My aim was to find the biaxial strain in the (110) plane for which the volume per atom of MgTlH3 (cubic perovskite) comes to 13.682 Å³ with an accuracy of 0.040 Å³. I did this with PBE in Quantum ESPRESSO 7.5. The settings available to me were 0, +1, +2 and +3 %, and no others.

I began with a run at 0 %, which gave 13.172 Å³. Because stretching a crystal usually gives it more volume, and my value was too low, I tried +2 % next and obtained 13.590 Å³. To go further in the same direction, I ran +3 % next and obtained 13.805 Å³. Neither +2 % nor +3 % gives a result within the tolerance of the target, although the target of 13.682 Å³ lies between their results and the two settings are neighbours. The best I could get was 13.590 Å³ with +2 %. A straight line between the two results reaches the target at roughly +2.4 %.